Selection of a crystal with a target Debye temperature from crystals that contain cadmium

Calculations with PBEsol in GPAW are used to identify which of 12 crystals that contain cadmium has a Debye temperature of 313.43 K, within 6.00 K. The candidates are treated one at a time. The mean nearest-neighbour distance of each candidate is known from earlier calculations and is listed below.

| candidate | structure | mean nearest-neighbour distance (Å) |
|---|---|---|
| Cd2HgTe3 | P3m1 | 2.80 |
| ZnCdSe2 | P3m1 | 2.49 |
| BeCdGe2As4 | I-4 | 2.36 |
| Cd2TeS | P3m1 | 2.59 |
| YCd | CsCl type | 3.19 |
| ZnCdSn2As4 | I-4 | 2.52 |
| CdSnAs2 | R-3m | 2.81 |
| Cd2SiGeP4 | I-4 | 2.34 |
| Cd4TeS3 | Pmm2 | 2.56 |
| MgCdGe2As4 | I-4 | 2.49 |
| AlCdAgHgTe4 | I-4 | 2.69 |
| Li4ZnCdCl8 | F-43m | 2.40 |

Among crystals that contain cadmium, a larger mean nearest-neighbour distance has mostly gone with a lower Debye temperature in earlier results, and the search makes use of this.

For Cd2SiGeP4, the first candidate, the calculated Debye temperature is 357.24 K. Since the value is too high, a candidate with a larger mean nearest-neighbour distance follows, namely ZnCdSn2As4 with 2.52 Å. The calculation gives 248.51 K. A straight line through the last two results puts the target at a mean nearest-neighbour distance of about 2.41 Å. Li4ZnCdCl8 comes nearest among those left, at 2.40 Å. It gives 258.89 K. The result lies below the target. Moving to a smaller mean nearest-neighbour distance, the next candidate is BeCdGe2As4, at 2.36 Å, and it gives 317.37 K. BeCdGe2As4 meets the target with 317.37 K, after four runs.